The aim of this part was to find the pressure at which the band gap of RuO4 (P-43n) reached 3.64 eV, within 0.01 eV. To answer this, calculations were run with HSE06@PBE in GPAW. The atomic positions and cell shapes came from an earlier relaxation with r2SCAN+D3(BJ). Runs were possible only at the settings 0, 0.5, 1 and 2 GPa, so the calculations were limited to these values.

The first run, at 0 GPa, gave 3.71 eV. The value from the first run was too high, and that run had been made at one end of the range of settings. This left only settings on one side, and of these 1 GPa was run next, giving 3.63 eV.

This was within the tolerance of the target, so the search ended. Interpolating between the runs, exactly 3.64 eV would have been reached at about 0.875 GPa.